Crystals that contain indium: locating a crystal with a chosen effective hole mass

The goal is an effective hole mass of 0.273 mₑ, within 0.010 mₑ. We test 9 crystals that contain indium one by one, using SCAN in GPAW. Earlier calculations give the minimum direct gap of each candidate:

```
candidate,structure,minimum direct gap (eV)
AlGa2InAs4,P-4m2,0.745
GaInN2,P3m1,0.603
MgZrInIr,F-43m,1.526
InF,rock salt,1.136
In2Te5,I4/m,1.295
Al2GaInSb4,Cm,0.549
AlGa2InP4,P-4m2,1.761
Al3InSb2As2,Pmm2,0.698
InBN2,P3m1,1.162
```

This trend holds for crystals that contain indium in earlier results: a larger minimum direct gap mostly means a larger effective hole mass. It guides the next choice.

We start with AlGa2InAs4. It gives 0.119 mₑ.

Since this is too low, a crystal with a larger minimum direct gap is taken next: InBN2, with a minimum direct gap of 1.162 eV, which gives 0.423 mₑ.

This is too high, so a crystal with a smaller minimum direct gap is next: InF, with 1.136 eV. It gives 0.272 mₑ.

The result is close enough to 0.273 mₑ, so this is the crystal looked for.